Which of 11 crystals that contain gallium has a minimum optical phonon frequency of 62.51 cm⁻¹, within 5.00 cm⁻¹, is determined by calculating the minimum optical phonon frequency for one candidate at a time with r2SCAN+rVV10 in the unnamed plane-wave code. Known values of mean atomic mass for all candidates are given in the following table.

| candidate | structure | mean atomic mass (u) |
|---|---|---|
| GaInSb2 | P3m1 | 107.0 |
| GaAsP2Se6 | R3 | 68.0 |
| GaInCu2O4 | P-3m1 | 47.0 |
| AlGaPN | P3m1 | 35.4 |
| GaIn3Se3S | Pm | 85.4 |
| GaAs | wurtzite | 72.3 |
| GaInO3 | R-3 | 46.5 |
| GaAlN2 | P3m1 | 31.2 |
| AlGaCu2O4 | P-3m1 | 36.0 |
| Ga2TeSe | P6_3mc | 86.5 |
| GaIn3Se3S | P3m1 | 85.4 |

Among crystals that contain gallium, a higher mean atomic mass has mostly gone with a lower minimum optical phonon frequency in earlier results. The choice of candidate is guided by this.

The first candidate is GaAsP2Se6, with a calculated minimum optical phonon frequency of 32.46 cm⁻¹. As the last value lies below the target, GaInCu2O4, with a lower mean atomic mass of 47.0 u, follows. It yields 42.95 cm⁻¹. A lower mean atomic mass is sought because the last value is too low. The candidate AlGaCu2O4 (36.0 u) is taken and gives 62.04 cm⁻¹. A value of 62.04 cm⁻¹ is obtained for AlGaCu2O4, within the tolerance of the target, and the search is ended.